## A search among crystals that contain cadmium for a wanted value of Young's modulus

Among 10 crystals that contain cadmium, I looked for one with a Young's modulus of 148 GPa (within 7 GPa), calculating candidates one by one with MACE-MPA-0 in MACE 0.3.16. Listed here is the mean nearest-neighbour distance of each candidate, as obtained in earlier calculations.

<table>
<tr><th>candidate</th><th>structure</th><th>mean nearest-neighbour distance (Å)</th></tr>
<tr><td>AlInCd2O5</td><td>P6_3/mmc</td><td>2.067</td></tr>
<tr><td>MnZnCd2Te4</td><td>Cm</td><td>2.766</td></tr>
<tr><td>MgZn2Cd2S5</td><td>R3m</td><td>2.433</td></tr>
<tr><td>Cd2TeSe</td><td>P-4m2</td><td>2.756</td></tr>
<tr><td>ZnAl3GaCdO8</td><td>P-1</td><td>1.892</td></tr>
<tr><td>Ta2Cd2O7</td><td>Fd-3m</td><td>2.067</td></tr>
<tr><td>Cd2AgAuSb2</td><td>R3m</td><td>2.881</td></tr>
<tr><td>MgCdO2</td><td>Cm</td><td>2.051</td></tr>
<tr><td>Mg2CdHg3O6</td><td>R3</td><td>2.098</td></tr>
<tr><td>Na6CdSn2</td><td>C2/m</td><td>3.073</td></tr>
</table>

Earlier results for crystals that contain cadmium show that those with a larger mean nearest-neighbour distance mostly have a lower Young's modulus, and this is used to guide the choice of candidates. The first candidate is Mg2CdHg3O6, with a calculated Young's modulus of 51 GPa. Too low, so ZnAl3GaCdO8 was next, as its mean nearest-neighbour distance of 1.892 Å is smaller. The result was 210 GPa. A linear estimate from the last two points places the target near a mean nearest-neighbour distance of 1.972 Å. The closest remaining candidate is MgCdO2, at 2.051 Å, which yielded 78 GPa. After three runs, the search has not found a suitable crystal. The results and the guiding rule place the wanted mean nearest-neighbour distance between 1.892 Å and 2.051 Å, yet no candidate left to try lies in that interval. The nearest value came from ZnAl3GaCdO8, with 210 GPa.